Question: at which share of Ga replaced by In does the density of Al2Ga2AsP3 (Amm2) come to 3.482 g/cm³, within 0.020 g/cm³? I answer it with PBE calculations in VASP. I have no settings other than 0, 25, 50, 75 and 100 % to work with.

The first run, at 25 %, gives 3.593 g/cm³. The result is too high. With only one point I do not know which way to move, so I run 75 %: 3.792 g/cm³. The step went the wrong way. At 0 %, on the other side, I get 3.484 g/cm³. That meets the target of 3.482 g/cm³, and I end the search.